The strain along [100] under uniaxial stress at which the uniaxial stress of HgCdTe2 (P-4m2) reaches 0.363 GPa, within 0.070 GPa, is sought by calculations with PET-MAD-S 1.6 in UPET 0.3.1. Calculations are available for -2, -1, +1 and +2 % only.

A first run at +2 % gives 0.705 GPa. The result is too high, and more stretching needs more tensile stress. The next setting is therefore +1 %, for which 0.317 GPa is obtained. This result lies within the tolerance, so no further runs are made.